Finding the strain along [001] under uniaxial stress at which RuSnPb2O6 (I4/m) reaches a target transverse strain

The goal is a transverse strain of 0.39 % for RuSnPb2O6 (I4/m), within 0.05 %, by adjusting the strain along [001] under uniaxial stress. The runs below were done with PBEsol in VASP. Only the following settings can be run: -1.6, -0.8, +0.8 and +1.6 %.

The first run, at +1.6 %, gives -0.51 %. So far the result is too low, and because a crystal that is stretched in one direction usually shrinks across it, the search moves to -0.8 %. That run gives 0.27 %. Still short of the target, though moving the right way, so I continued to -1.6 %, which gives 0.54 %. Between the neighbouring settings -1.6 % and -0.8 % the result passes through 0.39 %, but neither run lands within tolerance, so no setting qualifies. The nearest is -0.8 %, giving 0.27 %. A linear estimate between the two places the target near -1.16 %.